Our target is a formation energy of −0.466 eV/atom, within 0.100 eV/atom, among 11 crystals of space group C2/m. Candidates are calculated one at a time with r2SCAN+rVV10 in the unnamed code. We start from the mean nearest-neighbour distance values of the candidates, which earlier calculations have already provided.

```
candidate   mean nearest-neighbour distance (Å)
AlIn6N7                                    2.21
Sr2SiN2Cl2                                 2.25
Ir3RuSi8                                   2.44
ScAl3Ga2N6                                 2.03
SrW2O6                                     1.96
SiGePb                                     2.49
AlGa6N7                                    2.07
SnBiSbTe4                                  3.07
TiPtS4                                     2.41
Lu2Si2O7                                   1.73
Ba2LaNbO6                                  2.17
```

Earlier work on crystals of space group C2/m shows that their mean nearest-neighbour distance and formation energy mostly rise together: a larger mean nearest-neighbour distance tends to mean a higher formation energy. This informs our choice. First in line is Sr2SiN2Cl2. Its formation energy is −1.658 eV/atom. To bring the result up, we pick a crystal with a larger mean nearest-neighbour distance, namely Ir3RuSi8 (2.44 Å), and obtain −0.444 eV/atom. That result lies within the tolerance, which makes this crystal the one sought. The search took two runs in total.